## Selecting a crystal from films with (001) faces by its ionisation energy

We search 13 films with (001) faces for a crystal with an ionisation energy of 5.872 eV, accepting deviations up to 0.200 eV. Each candidate is calculated separately with PBE in Quantum ESPRESSO. All calculations start from crystal structures that had been relaxed beforehand with PBEsol. Values of the band gap from earlier calculations are available for all candidates and are listed below.

| candidate | crystal structure | film | band gap (eV) |
|---|---|---|---|
| ScN(001) | rock salt | 4.5 Å | 0.477 |
| LiMgN(001) | Pnma | 12.5 Å | 0.461 |
| OsSe2(001) | Pa-3 | 11.9 Å | 0.150 |
| NaClO3(001) | P2_1/m | 18.7 Å | 5.068 |
| Al2SiO5(001) | Cmcm | 13.6 Å | 4.982 |
| BaH2(001) | Pnma | 3.9 Å | 2.478 |
| Ta2ZnO6(001) | C2 | 5.8 Å | 3.813 |
| CdS(001) | rock salt | 5.4 Å | 0.926 |
| In3Tl2I5(001) | – | 12 Å, Tl at the surface | 1.538 |
| CsCl(001) | rock salt | 10.4 Å | 4.731 |
| LiAlO2(001) | P4_12_12 | 14.1 Å | 3.942 |
| ZrSiO4(001) | – | 8 Å, O at the surface | 4.173 |
| MgZnO2(001) | – | 8 Å, Zn at the surface | 1.417 |

For films with (001) faces, earlier results indicate that a larger band gap mostly comes with a higher ionisation energy, so the next candidate is picked accordingly.

The first candidate is In3Tl2I5(001), for which the ionisation energy comes out as 4.963 eV. Because the last result is too low, we move to BaH2(001), whose band gap of 2.478 eV is larger. The calculation yields 3.739 eV. Against the expectation, the value for BaH2(001) lies further from the target, which shows that the band gap does not determine the outcome by itself. We proceed with the search. Since the result lies below the target, we turn to a crystal with a larger band gap, namely NaClO3(001) at 5.068 eV. It gives 6.739 eV. By a straight line through the last two results, the target lies near a band gap of 4.319 eV. ZrSiO4(001) comes closest among the rest (4.173 eV) and gives 7.383 eV. The calculation for ZrSiO4(001) does not follow the rule of thumb and leaves the value further from the target. The band gap is therefore not the sole factor, and the search continues. Because the last result is too high, we move to Ta2ZnO6(001), whose band gap of 3.813 eV is smaller. The calculation yields 5.924 eV. This lies within the tolerance around the target of 5.872 eV, so this crystal is the one sought, found after five runs.